Calculations with SevenNet 0.13.0 at the SevenNet-l3i5+D3(BJ) level were used to find the share of Ga replaced by In for which the mean nearest-neighbour distance of GaSbTeSe2 (single layer) lies within 0.004 Å of 2.786 Å. I could run the calculations only at the following settings: 0, 33.3, 66.7 and 100 %.

A first run at 33.3 % resulted in 2.771 Å.

Too low a value and no indication of direction led to a second run, at 66.7 %, which yielded 2.785 Å. Since this value lies within the tolerance, no further runs were needed, and the search took two runs in total.